The target is a transverse speed of sound of 1.93 km/s, with a tolerance of 0.09 km/s, and the candidates are 16 crystals that contain indium. Their transverse speed of sound is calculated individually with PET-OMat-S in UPET. From earlier calculations, the volume per atom of the candidates is as follows.

```
candidate	volume per atom (Å³)
Sc2AlInN4 (Fmmm)	11.219
Al3InCu2Au2Te8 (C2)	30.223
InPdSn2 (P-3m1)	24.908
InNi2Bi (Pmn2_1)	17.749
AlIn3Bi2As2 (Cm)	32.851
InBPN (P3m1)	14.117
In2CuAgSe2S2 (C2)	25.162
Al3GaIn2P6 (P3m1)	22.631
InCo2Ni (I4/mmm)	13.119
ScIn5N6 (P-4m2)	15.854
AlIn5As3P3 (P3m1)	26.973
InAuSn2 (P-3m1)	28.505
Al3GaIn2As6 (P3m1)	25.516
CaAlIn (Imma)	24.474
Sr7CaIn2Bi2 (Fmm2)	40.432
Li4InH4 (I4/m)	10.638
```

For crystals that contain indium, previous calculations indicate that the transverse speed of sound is mostly lower where the volume per atom is larger. The candidates are selected on this basis.

The first calculation, for Al3GaIn2As6, yields a transverse speed of sound of 2.69 km/s.

Since the value is too high, the search moves to a larger volume per atom and takes AlIn3Bi2As2 (32.851 Å³), which yields 1.88 km/s.

The crystal sought has thereby been found, after two runs in total.